The question addressed was at which biaxial strain in the (001) plane the band gap of SrTi2PbO6 (P4/mmm) attains 1.81 eV, within 0.01 eV. It was answered by PBE calculations performed with VASP 6.6.1. The accessible settings are restricted to 0, +0.75, +1.5 and +2.25 %, and no runs are possible at any other value.

The search was started at 0 %. The result was 1.86 eV. A value above the target was obtained in the first run, which used a setting at one end of the range. The search is therefore continued on the one remaining side, with +1.5 %. The result is 1.80 eV. This lies within the tolerance, and the search is ended.